Among 11 crystals that contain tellurium, which one reaches an effective hole mass of 0.499 mₑ, within 0.020 mₑ? Candidates are calculated one by one with PBEsol in ABINIT 10.8.3.

For each candidate, the minimum direct gap is available from earlier calculations:

```
candidate            minimum direct gap (eV)
Cd2TeSe (Pmn2_1)                        0.31
ZnCdTe2 (R3m)                           0.71
BeTe (zinc blende)                      3.65
P2Te2O9 (Cc)                            3.63
MgZn2TeS2 (P3m1)                        0.43
ZnBeTeSe (P3m1)                         1.32
Zn5Te4Se (I-4)                          1.19
KInTe2 (I4/mcm)                         1.13
Zn2Pb2TeSe2S (P3m1)                     1.20
CdPbTeSe (P3m1)                         1.31
BaTe (rock salt)                        1.78
```

Going by earlier results for crystals that contain tellurium, those with a larger minimum direct gap mostly have a larger effective hole mass. This guides which one to try.

A first run on P2Te2O9 yields 2.449 mₑ. That is too high, so a crystal with a smaller minimum direct gap comes next: MgZn2TeS2, whose minimum direct gap is 0.43 eV. It gives 0.262 mₑ. A straight line through the last two results puts the target at a minimum direct gap of about 0.78 eV. Of those left, ZnCdTe2 comes nearest (0.71 eV), and it gives 0.159 mₑ. Here ZnCdTe2 breaks the rule of thumb, moving away from the target, so more than minimum direct gap matters. With the last result too low, CdPbTeSe follows (minimum direct gap 1.31 eV, which is larger), and it gives 0.513 mₑ. Close enough: this is the crystal that was wanted.